## Searching crystals that contain tellurium for a target Grüneisen parameter

Which of 12 crystals that contain tellurium has a Grüneisen parameter of 0.577, within 0.040? The Grüneisen parameter is calculated with PBEsol in VASP, one candidate at a time. Values of the shear modulus for all candidates come from earlier calculations and are shown here.

```
candidate,shear modulus (GPa)
NbCu3Te4 (P-43m),23.9
ZnTe (wurtzite),23.7
Cd2TeSe (R3m),14.5
LuTlTe2 (R-3m),22.7
Rb2Te (antifluorite),5.7
Zn3Te2S (I-4m2),26.4
ZnCd2Te3 (I-4m2),16.6
Ca3PbTe4 (Pm-3m),23.9
LiGa2CuTe4 (I-4),18.5
IrSbTe (P2_13),84.9
ZnCd2Te2S (I-4m2),17.9
Cd2TeS (Cm),14.3
```

In earlier results for crystals that contain tellurium, a larger Grüneisen parameter is mostly found together with a higher shear modulus. This helps in picking the next candidate.

1. Starting with ZnTe, the calculation gives 0.839.
2. With the value too high, a candidate with a lower shear modulus follows. Cd2TeS, whose shear modulus is 14.3 GPa, gives 0.385.
3. A straight line through the last two results puts the target at a shear modulus of about 18.3 GPa. Of the candidates left, LiGa2CuTe4 comes nearest (18.5 GPa), and it gives 0.749.
4. This is too high, so a crystal with a lower shear modulus is next: Cd2TeSe, whose shear modulus is 14.5 GPa. It gives 0.580.

The crystal therefore meets the condition, and no further candidates need to be checked.